The volume per atom of Cr (bcc) depends on the share of Cr replaced by W. We look for the share of Cr replaced by W at which it equals 14.5 Å³, within 0.2 Å³. All runs use PBEsol in Quantum ESPRESSO 7.5. The allowed settings are 0, 25, 50, 75 and 100 %, and no others.

Step 1: run at 100 %. The value is 15.7 Å³. The first setting lies at the end of the range. Its value is too high. So the search continues on the one side that is left, with 75 %. This gives 14.6 Å³. That is close enough to 14.5 Å³. No further run is needed.